NiSi3P4 (I-42m): locating a target mean nearest-neighbour distance as a function of biaxial strain in the (001) plane

For NiSi3P4 (I-42m), the biaxial strain in the (001) plane yielding a mean nearest-neighbour distance of 2.190 Å to within 0.001 Å is sought. LDA calculations with Quantum ESPRESSO are used for this purpose. Only the settings -1, 0, +1 and +2 % were accessible to the calculations.

A value of 2.175 Å results from the initial calculation at 0 %. The value obtained so far was too low. Since stretching a crystal usually moves its atoms apart, the search was moved to +1 %, where 2.182 Å was obtained.

Linear estimation based on the last two runs gives a setting of about +2.1 %. The run at +2 %, the closest available, results in 2.190 Å. This result is within the tolerance, so the search was concluded.